The question is which of 10 crystals of space group I-4 has an effective electron mass of 0.663 mₑ, within 0.020 mₑ. I calculate the effective electron mass with r2SCAN in the unnamed plane-wave code, one candidate at a time. I collected the minimum direct gap of the candidates from earlier calculations in the following table.

```
candidate   minimum direct gap (eV)
Li2BeSnS4                     3.036
ZrSnS4                        1.919
LiAgB2S4                      2.834
LiAgB2Se4                     2.464
Hf2NbAlO8                     3.722
NaGa2AgTe4                    1.185
LiAgB2Te4                     1.709
LiAgB2O4                      3.962
AlGaCu2Te4                    1.059
AlGaHgSe4                     1.790
```

My choice follows a trend from earlier results for crystals of space group I-4: a larger minimum direct gap mostly means a larger effective electron mass.

1. The first calculation, for AlGaCu2Te4, gives an effective electron mass of 0.231 mₑ.
2. The value lies below the target, which points to a larger minimum direct gap. The next candidate is ZrSnS4, with 1.919 eV, and it yields 0.666 mₑ.

That is within tolerance of the target, so this is the crystal the search was for.